# What pressure brings the density of ZnS (zinc blende) to a target value

The question is at which pressure the density of ZnS (zinc blende) reaches 4.29 g/cm³, within 0.01 g/cm³. I answered it with calculations using WC in ABINIT 10.8.3. Keep in mind that calculations could only be done for 0, 1.5, 3 and 4.5 GPa.

At 0 GPa, the first calculation comes out at 4.21 g/cm³. Given that pressure raises the density and that the result is too low, 3 GPa is next. That run returned 4.36 g/cm³. A straight line through the last two runs reaches the target at about 1.6 GPa. The nearest available setting is 1.5 GPa, which gives 4.29 g/cm³. With that, the target is met within tolerance and no further runs are needed.